To find a density of 2.05 g/cm³ within 0.40 g/cm³ among 12 crystals of three elements, candidates are calculated one at a time with PBE in VASP.

The known mean atomic mass of the candidates is as follows:

| candidate | structure | mean atomic mass (u) |
|---|---|---|
| LuW3B | P4mm | 147.46 |
| LuSc4Se3 | Pm-3m | 73.96 |
| Ga2InAs3 | Imm2 | 79.84 |
| LiGaO | P4/mmm | 30.89 |
| Na4TmSb | F-43m | 63.77 |
| Ga2SbAs | P-4m2 | 84.03 |
| SrAl2Te3 | P6_3/mmc | 87.40 |
| ZnPt9Si6 | P1 | 124.35 |
| LaAl4Cl3 | P6/mmm | 44.15 |
| LiAl4O | P3m1 | 21.81 |
| AlB2As3 | P1 | 45.56 |
| Si2SnB3 | Imm2 | 34.55 |

Previous results for crystals of three elements link a higher mean atomic mass mostly to a higher density, and the choice is based on this.

The first candidate, Na4TmSb, gives 3.64 g/cm³. The value exceeds the target, so AlB2As3, with a lower mean atomic mass of 45.56 u, comes next and gives 4.46 g/cm³. Contrary to the rule of thumb, the result moved away from the target with AlB2As3. Factors other than the mean atomic mass play a role, and we go on. Being too high, the result calls for a lower mean atomic mass. LiAl4O, with 21.81 u, gives 2.18 g/cm³. This result is within tolerance of the target, so this is the crystal sought.